The aim is a formation energy of -0.3078 eV/atom for BiSbS3 (single layer), within 0.0010 eV/atom, and the share of S replaced by Se needed for it is determined by calculation (PBE, GPAW 26.7.0). Only the settings 0, 33.3, 55.6, 88.9 and 100 % are available for the runs.

A first run was made at 0 %, giving -0.2934 eV/atom. Since the first run, at an extreme setting, gave a value that was too high, the settings on one side only are left. The next run is made with 55.6 %, giving -0.3080 eV/atom. The result lies within the tolerance of the target, and no further runs are made. In total, two runs were required. Interpolation between the runs places the exact value of -0.3078 eV/atom at about 54.8 %.